**Searching crystals of space group R3m for a chosen band gap**

The search is for one of 15 crystals of space group R3m with a band gap of 1.74 eV, give or take 0.05 eV. Each candidate is calculated in turn with revTPSS in VASP. The atomic positions and cell shapes come from an earlier relaxation with PBE.

The table below gives the mean atomic mass, which is known for all candidates:

```
candidate	mean atomic mass (u)
SiC	20
Sc3GaInN5	39
SiGe2C	46
YSc3InN5	41
GaBAs2	58
Al3Ga2AsP4	42
TiCoNiSi3	42
Hf2Ti3CN4	57
SiPb3	162
Sn4SeS7	65
GaInSbN	80
GaInSbP	84
RbK3Te4Se	88
GaInSbAs	95
NaSc3HgSbAs3	78
```

Earlier results for crystals of space group R3m offer a useful guide: those with a higher mean atomic mass mostly have a smaller band gap. The first candidate is RbK3Te4Se, with a band gap of 0.99 eV. Since the value falls short, we look for a lower mean atomic mass and choose TiCoNiSi3, with 42 u. Its result is 0.00 eV. Contrary to the rule of thumb, TiCoNiSi3 takes us further from the target. The mean atomic mass is clearly not the whole story, but the search continues. Since the value falls short, we look for a lower mean atomic mass and choose SiC, with 20 u. Its result is 1.71 eV. That matches the target of 1.74 eV, so this crystal is the one the search was after.